**The minimum direct gap of Mg2PBr (R3m) as a function of biaxial strain in the (11-20) plane: work so far**

For Mg2PBr (R3m), the task is to tune the biaxial strain in the (11-20) plane until the minimum direct gap is 1.182 eV, within 0.009 eV. Each setting is calculated with G0W0@PBE in VASP. We did not relax the structures with the same method. They had been relaxed with PBE before these calculations. The calculations can be done at -3, -2, -1 and 0 % and at no other settings.

The search begins at −2 %, with a result of 1.245 eV. The value is above the target. With only one point we cannot yet see the direction, so the next run was at −3 %, giving 1.187 eV. The value is within the tolerance, and we stopped the search at this point, after two runs in total.